Which of 10 crystals with the half-Heusler structure has a density of 7.811 g/cm³, within 0.300 g/cm³? This is answered by calculating the density of one candidate at a time, with SevenNet-l3i5 in SevenNet 0.13.0.

Each candidate's mean atomic mass was available from the start and is listed below.

```
candidate	mean atomic mass (u)
LuNiBi	147.55
TiNiGe	59.73
MnPtSi	92.70
MnCoSe	64.28
ScAuSn	120.21
MnCoTe	80.49
LuPtBi	193.01
LiMgAs	35.39
VPtSi	91.37
LiAlSi	20.67
```

Within crystals with the half-Heusler structure, previous results show a link between the two properties: a higher mean atomic mass mostly means a higher density. The next candidate is chosen with this in mind.

MnPtSi is calculated first, with a result of 9.066 g/cm³.

The last result is too high, so a crystal with a lower mean atomic mass is next: MnCoTe, whose mean atomic mass is 80.49 u. It gives 7.951 g/cm³.

The search stops here, since this crystal is the one that was looked for.